### Locating the pressure at which LiLaTi2O6 (I-42m) attains a prescribed density

We ask what pressure brings the density of LiLaTi2O6 (I-42m) to 5.00 g/cm³, allowing a deviation of 0.01 g/cm³. The answer is sought through calculations with PBE in Quantum ESPRESSO. The calculations, however, can be carried out only at the settings 0, 1.5, 3 and 4.5 GPa, and the answer must therefore be sought among these values.

A first calculation at 0 GPa yields 4.87 g/cm³. It is known that pressure raises the density. With the current value too low, this fixes the side on which the search must continue, and the run with 1.5 GPa returned 4.91 g/cm³. Drawing a straight line through the last two points, one expects the target near 4.9 GPa. The run at 4.5 GPa, the nearest setting to this, yields 5.00 g/cm³. This lies within the tolerance, and the search ends here.